# Choosing from crystals that contain titanium on the basis of density of states near the Fermi level

Which of 14 crystals that contain titanium has a density of states near the Fermi level of 0.969 states/eV per atom, within 0.020 states/eV per atom? The density of states near the Fermi level is calculated for one candidate at a time with r2SCAN in VASP. For each candidate, the volume per atom has already been calculated. The values are as follows.

```
candidate          volume per atom (Å³)
Ti2Ta2NbC5 (Imm2)                10.804
Ti3NiSi4 (Pm)                    14.071
TiAg3 (P4/mmm)                   17.120
TiTaVGe3 (Imm2)                  16.949
TiNbRu2 (Heusler)                15.127
TiWC (R3m)                       12.663
TiNb2N3 (I4/mmm)                 10.364
TiPt (P4/nmm)                    16.182
TiAlCoCu (Pmm2)                  12.961
TiInP2 (P4/mmm)                  18.484
ZrTiMo2Si4 (Pm)                  15.050
TiMo4 (R-3m)                     16.186
Ti2W5 (Fmmm)                     16.020
TiNb2WC4 (P3m1)                  12.750
```

Within crystals that contain titanium, earlier work shows that a higher density of states near the Fermi level is mostly found together with a larger volume per atom, and candidates are chosen accordingly. For TiPt, the first candidate, the density of states near the Fermi level comes out at 1.026 states/eV per atom. The result exceeds the target. The next candidate is therefore TiNbRu2, whose volume per atom is smaller at 15.127 Å³, and it yields 0.972 states/eV per atom. The result falls within the tolerance of the target, so this is the crystal being sought.